Calculations with PBEsol in VASP 6.6.1 are used to find the biaxial strain in the (110) plane that brings the density of FeSi (P2_13) to 6.803 g/cm³, within 0.020 g/cm³. Calculations can be done at -4.5, -3, -1.5 and 0 % and at no other setting.

At 0 %, the first run gives 6.518 g/cm³.

It is known that stretching a crystal usually lowers its density. With the current value too low, the search continues at −3 %, which yields 6.792 g/cm³.

With this value the target of 6.803 g/cm³ is met, and no further run is needed.